## Crystals of three elements: selection by elastic constant C44

Task: find which of 13 crystals of three elements has an elastic constant C44 of 44.2 GPa, within 3.0 GPa. Elastic constant C44 calculated one candidate at a time with SevenNet-l3i5 in SevenNet 0.13.0. Earlier calculations give the following volume per atom for the candidates.

```
candidate                  volume per atom (Å³)
PdIrGe (P4/nmm)                            16.2
SrTiO3 (cubic perovskite)                  12.3
Ir8Si7Ge (R3)                              13.7
Na3AsS4 (P-43m)                            41.8
Hg6Se5S (R3)                               30.2
Zn2SeS (P-4m2)                             21.9
TiGeO3 (cubic perovskite)                  11.7
Zr3NbN4 (Pm-3m)                            12.0
Na3AsSe3 (R3c)                             26.5
InSbF6 (R-3)                               17.3
Ni5CuRu (P-6m2)                            11.5
ThTeO (P4/nmm)                             22.0
In3AsN2 (P3m1)                             19.7
```

Among crystals of three elements, those with a larger volume per atom have mostly had a lower elastic constant C44 in earlier results, so the search uses volume per atom as a guide.

First candidate: SrTiO3. Elastic constant C44: 98.7 GPa. Above target, so larger volume per atom next: Hg6Se5S, volume per atom 30.2 Å³, gives 10.6 GPa. Estimate by straight line: volume per atom ≈ 23.4 Å³. Next ThTeO (22.0 Å³): 42.7 GPa. This crystal fits. No further candidates checked.